# Finding the biaxial strain in its plane at which Ga2In2Se3S (single layer) reaches a target mean nearest-neighbour distance

At what biaxial strain in its plane does Ga2In2Se3S (single layer) reach a mean nearest-neighbour distance of 2.4471 Å, within 0.0010 Å? Calculations with PBEsol in VASP can answer that, as follows. Of all the settings one might want, only -1.5, -0.75, 0, +0.75 and +1.5 % can actually be computed.

The first run, at 0 %, gives 2.4583 Å.

Here it helps to recall that stretching a crystal usually moves its atoms apart. The value is currently too high, so the next run uses -1.5 % and gives 2.4443 Å.

The target lies between the results at -1.5 % and 0 %, so the next run is at -0.75 %, between the two. It gives 2.4513 Å.

Between the neighbouring settings -1.5 % and -0.75 % the result passes through 2.4471 Å, but neither run lands within tolerance, so no setting qualifies. The nearest is -1.5 %, giving 2.4443 Å. A linear estimate between the two places the target near -1.20 %.